Transverse strain of Li2TaNbO6 (R-3) as a function of strain along [11-20] under uniaxial stress

Calculations with MACE-MPA-0, carried out in MACE, are used to find the strain along [11-20] under uniaxial stress that brings the transverse strain of Li2TaNbO6 (R-3) to −0.7 %, within 0.1 %. Of all possible settings, only -3, -1.5, +1.5 and +3 % are covered by calculations.

Starting at −1.5 % yields 0.3 %. It is known that a crystal that is stretched in one direction usually shrinks across it. With the current value too high, the next run uses +1.5 % and yields −0.3 %.

A straight line through the last two runs reaches the target at about +3.5 %. The nearest available setting is +3 %, which gives −0.6 %. With that, the result lies within the tolerance, and the search stops after three runs.